## Identification among crystals of two elements of a crystal with a given band gap

Which of 12 crystals of two elements has a band gap of 3.10 eV, to within 0.30 eV? Candidates are calculated one after another with GLLB-SC in GPAW. The crystal structures had been relaxed with LDA before these calculations were performed.

The following table lists the candidates together with their mean atomic mass, which is already known.

| candidate | mean atomic mass (u) |
|---|---|
| ZnO (P4_2/mnm) | 40.7 |
| GaP (zinc blende) | 50.3 |
| K2S (P6_3/mmc) | 36.8 |
| SiO2 (rutile) | 20.0 |
| SiO2 (P4_12_12) | 20.0 |
| TiO2 (P4_2/mnm) | 26.6 |
| CO2 (Fd-3m) | 14.7 |
| HfO2 (I4_1/amd) | 70.2 |
| ScN (P6_3/mmc) | 29.5 |
| Al2O3 (C2/m) | 20.4 |
| Ag2Se (Pn-3m) | 98.2 |
| AlP (zinc blende) | 29.0 |

The search is guided by earlier results for crystals of two elements: in these, a higher mean atomic mass is mostly accompanied by a smaller band gap. Calculated first, SiO2 (P4_12_12) gives a band gap of 9.98 eV. That is too high, so the next candidate has a higher mean atomic mass: HfO2, at 70.2 u. It gives 7.65 eV. With the value too high, Ag2Se is chosen next for its higher mean atomic mass of 98.2 u. The calculation returns 2.95 eV. This is close enough to the target of 3.10 eV, and the search concludes with this crystal after three runs.